## Finding the biaxial strain in the (001) plane that gives CaS (rock salt) a chosen band gap

To find where the band gap of CaS (rock salt) equals 2.338 eV within 0.005 eV, we vary the biaxial strain in the (001) plane and calculate each setting with PBE in Quantum ESPRESSO. We compute this quantity only at -1.5, -0.75, 0, +0.75 and +1.5 %.

The first run, at 0 %, gives 2.367 eV. This is too high, and a single run does not show which way to go, so we add a second run at -1.5 %, which gives 2.302 eV.

From a linear estimate, the target lies at about -0.67 %. The nearest setting we can use is -0.75 %, and it yields 2.336 eV. This meets the target: -0.75 % gives 2.336 eV.